# The mean nearest-neighbour distance of Zn3SbP (Pmm2) as a function of biaxial strain in the (001) plane: work so far

Using LDA in SIESTA, we search for the biaxial strain in the (001) plane that brings the mean nearest-neighbour distance of Zn3SbP (Pmm2) to 2.4589 Å, accepting any result within 0.0020 Å. The available settings are -2.4, -1.2, 0, +1.2 and +2.4 %, and any answer must come from this list.

The first run, at 0 %, gives 2.4677 Å. Our current value was too high. Physics helps here: stretching a crystal usually moves its atoms apart. That fixes the side of the next setting, −1.2 %, and the run there gave 2.4584 Å.

This result is inside the tolerance, so the search is complete. Interpolated between the calculated points, the value 2.4589 Å is reached at roughly −1.14 %.